In this exercise we look for the uniaxial strain along z at which ZnS (wurtzite) has a band gap of 2.33 eV, within 0.01 eV. The calculations are done with LDA in the unnamed plane-wave code. In this exercise the calculations can be carried out only at the settings -3, -2.4, -1.8, -1.2, -0.6 and 0 %, so the answer must be chosen from among these values.

The first run, at 0 %, gives 2.19 eV. The first run sat at the very edge of the available settings, and its value came out too low. That leaves only one direction in which to move, so the next run uses −0.6 %. The result is 2.24 eV. A linear estimate from the last two points puts the target at roughly −1.68 %, so the next run is at −1.8 %, the nearest setting we can use. It yields 2.33 eV. This falls within the tolerance, and with it the search ends after three runs in all.